The question is at which share of In replaced by Al the lattice parameter a of GaIn3P4 (Pm) reaches 6.51 Å, within 0.02 Å. Calculations with PBEsol in the unnamed code answer it. Calculations can be performed at 0, 33.3, 66.7 and 100 % and at no other setting.

The first setting is 0 %. It yields 6.69 Å. Step one took the extreme setting. The value came out too high. This leaves settings on a single side. 33.3 % is chosen next. The result is 6.57 Å.

Moving on in the same direction, the next run is at 66.7 %. The result is 6.46 Å. The search ends without a match. The target, 6.51 Å, falls between the results for 33.3 % and 66.7 %. These two settings are adjacent. Neither lies within the tolerance. The best result is 6.46 Å, obtained with 66.7 %. Interpolating linearly gives about 52 %.

Every run described above appears in the next table. The order matches the order of the calculations.

```
share replaced (%)  a (Å)
0                    6.69
33.3                 6.57
66.7                 6.46
```